For YbSe (rock salt), the aim is to find the biaxial strain in the (001) plane at which the maximum zone-centre phonon frequency without LO shift comes to 145.3 cm⁻¹ within 0.6 cm⁻¹. Calculations with PBEsol, carried out in VASP 6.6.1, settle the matter. It should be kept in mind that the available settings are restricted to 0, +1, +2 and +3 %, and no calculation can be performed between or beyond them.

A first calculation at +1 % yields 141.4 cm⁻¹. Being too low, this calls for a change of setting, but its direction cannot be told from one run. A second run at +2 % gives 145.1 cm⁻¹. That is close enough to 145.3 cm⁻¹, so no further run is needed.